The aim is to find the isotropic strain at which the volume per atom of Li (bcc) reaches 20.0 Å³, within 0.1 Å³. Calculations with PBE in the unnamed code answer this. The search is restricted to -3, -1.5, -1, -0.5, 0, +0.5, +1, +1.5, +2, +2.5 and +3 %, since runs are possible at these settings alone.

The search begins at 0 %, which gives 20.3 Å³. The value obtained so far was too high. It is known that a stretched lattice has more volume per atom. The next run therefore used −1 %, on the side this points to. It gave 19.7 Å³. A linear estimate puts the target at roughly −0.50 %. The nearest setting, −0.5 %, gives 20.0 Å³. This value is within the tolerance. The search ends after three runs.

The table that follows records each run in the sequence in which it was performed.

```
strain (%)  volume per atom (Å³)
0                           20.3
−1                          19.7
−0.5                        20.0
```